The question is which share of Zr replaced by Hf gives ZrO2 (P2_1/c) a lattice parameter a of 5.1285 Å, within 0.0040 Å. It was answered by calculations with SevenNet-0 in SevenNet. Calculations are available only at the following settings: 0, 25, 50, 75 and 100 %.

A first calculation at 75 % yields 5.1470 Å.
The value is above the target. With only one point the direction is not yet known, so we tried 25 % next and got 5.1885 Å.
From the last two runs, a linear estimate places the target at about 97 %. At 100 %, the closest available setting, the result is 5.1266 Å.
That is close enough to the target of 5.1285 Å, and the search ends.